**Worked example: choosing from crystals that contain indium by shear modulus**

Which of 14 crystals that contain indium has a shear modulus of 47.2 GPa, to within 2.0 GPa? The shear modulus is calculated with MACE-MPA-0 in MACE, one candidate at a time. For each candidate the formation energy has been calculated before, and the values are listed in the table.

| candidate | formation energy (eV/atom) |
|---|---|
| Ga3InCd2O8 (R-3m) | -1.7351 |
| In3Ni5AgAu7 (Amm2) | 0.0033 |
| AlGaInAsP2 (Cm) | -0.3788 |
| GaIn3Sb2P2 (Amm2) | -0.1507 |
| Al2InAsP2 (P3m1) | -0.4422 |
| Sc8GaInN10 (P-1) | -1.5248 |
| In4Sb2AsP (Cm) | -0.1443 |
| ScInCu2S4 (P222_1) | -0.8145 |
| GaIn2AsP2 (Imm2) | -0.2901 |
| In2PN (P3m1) | 0.0332 |
| GaIn5SbAs5 (P3m1) | -0.2331 |
| AlGaIn3Sb5 (Cm) | -0.1346 |
| InBSbN (R3m) | 0.1033 |
| ScIn3O6 (R-3) | -2.1928 |

Previous results for crystals that contain indium suggest that a higher formation energy generally accompanies a lower shear modulus. The choice of candidate is guided by this.

We begin with ScIn3O6, and its shear modulus is found to be 64.9 GPa. To bring the value down, we move to Ga3InCd2O8, whose formation energy of -1.7351 eV/atom is higher. Its result is 48.3 GPa. So this is the crystal we were seeking, and no further candidates need be examined.